## Density of SrAlSiH (P3m1) as a function of biaxial strain in the (0001) plane

The biaxial strain in the (0001) plane is sought at which the density of SrAlSiH (P3m1) comes to 3.475 g/cm³, to within 0.004 g/cm³. Runs use PBEsol+D3(BJ) with VASP. Calculations are available only at -2.25, -1.5, -0.75 and 0 %.

The search begins at 0 % with a result of 3.395 g/cm³.

So far the value is too low. It is known that stretching a crystal usually lowers its density. Accordingly -0.75 % is tried next and yields 3.421 g/cm³.

The last two results, joined by a straight line, point to about -2.31 %. At -2.25 %, the nearest setting, the result is 3.476 g/cm³.

With this run the target of 3.475 g/cm³ is reached within the tolerance, after three runs in all.